## Which of the films that contain phosphorus has the wanted electron affinity

We search 13 films that contain phosphorus for an electron affinity of 4.125 eV, within 0.050 eV. Candidates are calculated one by one with PBE in CP2K. We already know the band gaps from earlier calculations. They are:

| candidate | crystal structure | film | band gap (eV) |
|---|---|---|---|
| GaInAsP(11-20) | P3m1 | 6.1 Å | 0.87 |
| AlGaInP3(010) | Cm | 8.0 Å | 1.48 |
| In5As2P3(100) | Imm2 | 8.6 Å | 1.07 |
| Cd4SbPCl2(11-20) | – | 9 Å, Sb at the surface | 0.63 |
| BP(110) | zinc blende | 19.2 Å | 0.46 |
| Si2Ge2PN3O2(100) | – | 10 Å, P at the surface | 1.89 |
| GaInP2(11-20) | P3m1 | 6.1 Å | 1.15 |
| Li4PCl(11-20) | R-3m | 4.2 Å | 1.62 |
| In2PN(11-20) | P3m1 | 3.9 Å | 1.51 |
| LiP5(100) | Pna2_1 | 15.7 Å | 0.73 |
| ZnSnAsP(11-20) | R3m | 4.1 Å | 1.19 |
| Al2GaP3(010) | Imm2 | 5.8 Å | 0.62 |
| Mg2PCl(11-20) | P3m1 | 5.9 Å | 1.04 |

In films that contain phosphorus, a larger band gap tends to come with a smaller electron affinity. Earlier results show this, and it steers the next pick. Starting with In5As2P3(100), we obtain 3.987 eV. The value is too low. Next comes Mg2PCl(11-20), whose band gap is smaller, at 1.04 eV. It gives 4.167 eV. So this crystal is the one. The search took two runs.